### Biaxial strain in the (001) plane needed to reach a target band gap in AlGa6InN8 (P-42m)

At which biaxial strain in the (001) plane does the band gap of AlGa6InN8 (P-42m) reach 1.50 eV, within 0.01 eV? This is answered here by calculations with revPBE in SIESTA. The crystal structures were relaxed beforehand with PBE, a different method from the one used for the values here. Keep in mind that runs exist only for -2.4, -1.2, 0, +1.2 and +2.4 %, so the answer must be one of these settings.

At 0 %, the starting point, the result is 1.55 eV. Since the result is too high and a single run gives no direction, the next calculation is at +2.4 %. The result is 1.36 eV.

The results at 0 % and +2.4 % bracket the target. A run at +1.2 %, in between, gives 1.49 eV. Since this lies within the tolerance, the search is finished.